## Volume per atom of ZrHfTi2Si4 (Pmmm) as a function of pressure

At what pressure is the volume per atom of ZrHfTi2Si4 (Pmmm) equal to 14.68 Å³, within 0.09 Å³? PBEsol calculations in VASP 6.6.1 give the answer. The search is limited to 0, 5, 10 and 20 GPa, as runs at other settings are not possible.

A run at 0 GPa yields 15.72 Å³.

The value so far is too high. Since pressure lowers the volume per atom, the next setting is 5 GPa. It gives 15.16 Å³.

The last two results, joined by a straight line, hit the target at about 9.3 GPa. A run at 10 GPa, the nearest setting, gives 14.70 Å³.

The result lies within the tolerance, so no further run is needed.

For reference, the runs above are listed here in the order they were done.

```
pressure (GPa)  volume per atom (Å³)
0                              15.72
5                              15.16
10                             14.70
```